Lattice parameter c of W2MoSi6 (C222) as a function of share of Si replaced by Ge

This record follows a search for the share of Si replaced by Ge that brings the lattice parameter c of W2MoSi6 (C222) to 6.742 Å, within 0.005 Å. All runs used PBEsol in Quantum ESPRESSO. Results can be looked up for the settings 0, 33.3, 50, 83.3 and 100 %, but not for any intermediate setting.

A first calculation at 83.3 % yields 6.729 Å. The result is below the target. A single run does not tell us the direction, so a second one follows at 50 %, giving 6.684 Å.

Drawing a straight line through the last two results, we expect the target at about 93 %. The run at 100 %, the nearest setting we can use, gives 6.754 Å. The closest result is 6.754 Å, obtained with 100 %. That setting and its neighbour form the pair 83.3 % and 100 %, whose results bracket 6.742 Å without either falling within the tolerance. A straight line between them meets the target at approximately 92 %.